We look for the pressure that brings the density of BaZrAl2O6 (P2_1/c) to 4.564 g/cm³, within 0.020 g/cm³, using PET-OMat-S calculations in UPET 0.3.1. We can compute the crystal only at 0, 2.5, 5 and 10 GPa.

At 0 GPa, the calculation returns 4.478 g/cm³. The value so far is too low. Since pressure raises the density, the next run moves to 2.5 GPa, which gives 4.576 g/cm³. That is within the tolerance, so the search stops here. To reach precisely 4.564 g/cm³, interpolation between the runs suggests a setting of about 2.19 GPa.